**Target mean nearest-neighbour distance: a search over crystals of space group I-42m**

Which of 10 crystals of space group I-42m has a mean nearest-neighbour distance of 2.0301 Å, within 0.0200 Å? The mean nearest-neighbour distance is calculated one candidate at a time with SevenNet-l3i5+D3(BJ) in SevenNet. The candidates and their known mean atomic mass are listed here.

```
candidate   mean atomic mass (u)
CaZr2PbO6                     53
CdAg2GeSe4                    90
CdAu2GeSe4                   112
Zr2HfTiO8                     45
ZrHf3O8                       63
NaLaPb2O6                     67
CdCu2GeSe4                    79
Hf3TiO8                       59
ZnCd3Se4                      90
LaAl2BiO6                     50
```

Earlier data on crystals of space group I-42m show a trend. A higher mean atomic mass mostly comes with a larger mean nearest-neighbour distance. CdAg2GeSe4 is calculated first. The mean nearest-neighbour distance is 2.4902 Å. The value is above the target, so we pick a lower mean atomic mass. CaZr2PbO6 has 53 u and gives 2.1961 Å. The result exceeds the target. We move to Zr2HfTiO8, with a lower mean atomic mass of 45 u, and get 1.9907 Å. Drawing a straight line through the last two results gives a mean atomic mass near 47 u. Next is LaAl2BiO6, with 50 u. It gives 2.0214 Å. This is the crystal sought. The search ends after four runs.